## Finding a crystal with a set surface energy among films that contain zinc

Which of 8 films that contain zinc has a surface energy of 0.623 J/m², within 0.007 J/m²? The surface energy is calculated with PET-OMAD-S+D3(BJ) in UPET, one candidate at a time.

Previously calculated mean nearest-neighbour distance per candidate:

| candidate | crystal structure | film | mean nearest-neighbour distance (Å) |
|---|---|---|---|
| Zn3Hg2Te5(100) | I-4m2 | 4.4 Å | 2.611 |
| MgZnCd2S4(010) | Cm | 4.0 Å | 2.332 |
| ZnCdSe2(11-20) | R3m | 6.1 Å | 2.439 |
| Zn4CdTe2Se3(11-20) | R3m | 6.2 Å | 2.465 |
| ZnSe(11-20) | wurtzite | 6.0 Å | 2.379 |
| ZnSiN2(11-20) | R3m | 9.2 Å | 1.755 |
| K4ZnAs2(11-20) | R-3m | 14.2 Å | 2.809 |
| MgZn2SeS2(11-20) | P3m1 | 3.9 Å | 2.277 |

Past results for films that contain zinc: where the mean nearest-neighbour distance is larger, the surface energy is mostly lower. Choosing candidates on that basis.

Began with MgZnCd2S4(010) and got 0.599 J/m². Too low, so next a crystal with a smaller mean nearest-neighbour distance: MgZn2SeS2(11-20) (mean nearest-neighbour distance 2.277 Å), which gives 0.623 J/m². This crystal meets the target of 0.623 J/m². Search ended after two runs.